At what biaxial strain in the (0001) plane does the band gap of LaAl2BiO6 (R32) come to 2.740 eV? A result within 0.008 eV is accepted, and each run is made with PBE in GPAW. Only a limited set of settings is available for the calculations, namely -1.5, -0.75, 0, +0.75 and +1.5 %.

A starting value of 2.663 eV is obtained at 0 %. A value below the target is obtained, and a second point is needed to see the trend. At +1.5 %, the result is 2.572 eV. The linear estimate from the last two runs is about -1.27 %. Since -1.5 % is the nearest available setting, it is chosen, and it gives 2.736 eV. This value is accepted, as it lies within the tolerance of the target.

A summary of all runs is given in the following table, arranged in the order in which they were made.

| strain (%) | band gap (eV) |
|---|---|
| 0 | 2.663 |
| 1.5 | 2.572 |
| -1.5 | 2.736 |